The question was at which biaxial strain in the (0001) plane the volume per atom of GaS (P6_3/mmc) comes to 22.42 Å³, within 0.07 Å³. We answered it with PBE+D3(BJ) calculations in VASP. Only the settings 0, +1.5, +3 and +4.5 % can be computed.

The starting point was 0 %, which gave 21.47 Å³.

So far the result is too low. It is known that stretching a crystal usually gives it more volume. The search therefore moves to +3 %. There the value is 22.41 Å³. This meets the tolerance. In total, the search required two runs.